The search described below seeks the biaxial strain in the (100) plane at which Co4Ni (Immm) has an in-plane stress of 8.326 GPa, within 0.900 GPa, with every run done with PBEsol in VASP. Runs are available at -2, -1, +1 and +2 % and at no other settings, which means the setting in question can only be one of these.

A first calculation at −1 % yields −4.896 GPa. It is known that more stretching needs more tensile stress. With the current value too low, this pointed the search toward +1 %, and the run there gave 4.507 GPa. From a straight line through the last two runs, the target should be reached at about +1.8 %. The next run is therefore made at +2 %, the nearest setting available, and gives 8.671 GPa. The result is within the tolerance of the target, which concludes the search.